### Tuning the maximum zone-centre phonon frequency without LO shift of CdSnSeS (single layer) through the biaxial strain in its plane

The aim of this part of the work was to locate the biaxial strain in its plane for which the maximum zone-centre phonon frequency without LO shift of CdSnSeS (single layer) equals 274.3 cm⁻¹ within a tolerance of 0.4 cm⁻¹. The calculations were carried out with PBEsol in GPAW. Since runs are possible only at -1.6, -0.8, 0, +0.8 and +1.6 %, the answer is restricted to these values.

The search started from 0 %, which gives a value of 269.8 cm⁻¹. The value is below the target, but a single point cannot reveal which way to move, so a further calculation at -0.8 % was performed. It gives 263.7 cm⁻¹. The straight line defined by the last two results crosses the target at approximately +0.59 %, so the next run was made at +0.8 %, the nearest available setting. It yields 273.5 cm⁻¹. Because the value moved towards the target but fell short, we went on to +1.6 %, where the calculation yields 275.7 cm⁻¹. The target of 274.3 cm⁻¹ falls between the results obtained at +0.8 % and +1.6 %, which are neighbours among the available settings. Neither result is within the tolerance, however, and the search therefore found no setting. The closest is +0.8 %, which gave 273.5 cm⁻¹, while linear interpolation puts the crossing at about +1.09 %.

For completeness, every run discussed in this section is collected in the following table, arranged in the order in which it was carried out.

```
strain (%)  max. phonon at Γ, no LO shift (cm⁻¹)
0                                          269.8
-0.8                                       263.7
0.8                                        273.5
1.6                                        275.7
```